Searching crystals that contain selenium for a target bulk modulus

Target: a bulk modulus of 75.35 GPa ± 0.90 GPa, among 9 crystals that contain selenium. Each bulk modulus is calculated individually with SCAN in VASP.

For each candidate, the volume per atom is already known from previous calculations:

```
candidate            volume per atom (Å³)
Ba3SeS2 (P-6m2)                     34.05
InSe (rock salt)                    25.14
PbSe (rock salt)                    29.07
ZnSe (zinc blende)                  22.45
SnPb3Te3Se (P4/mmm)                 32.37
CdSe (rock salt)                    22.93
HgSe (zinc blende)                  29.12
Pb2SeS (P4/mmm)                     27.69
SnSe (rock salt)                    27.02
```

The choice of candidate follows a trend seen in earlier results for crystals that contain selenium: a larger volume per atom mostly comes with a lower bulk modulus.

First, SnPb3Te3Se is calculated, giving a bulk modulus of 46.10 GPa.

The result is below the target. We move to a smaller volume per atom and try CdSe (22.93 Å³), which gives 75.66 GPa.

This is the crystal the search was looking for.